Calculations with MACE-MPA-0, performed in MACE, are used to determine the pressure at which the density of TlAuPd2 (P4_2/mmc) equals 14.452 g/cm³ to within 0.030 g/cm³. Within this study, a crystal can be evaluated at 0, 2, 4 and 6 GPa only.

The initial setting is 0 GPa. This gives 14.220 g/cm³. So far the value is too low. It is known that pressure raises the density. The search therefore moves to 4 GPa, and the result is 14.687 g/cm³. The last two results, joined by a straight line, point to about 2.0 GPa. Calculation at the nearest available setting, 2 GPa, returns 14.464 g/cm³. This is within the tolerance around the target, and no further runs are needed. The search required three runs in total.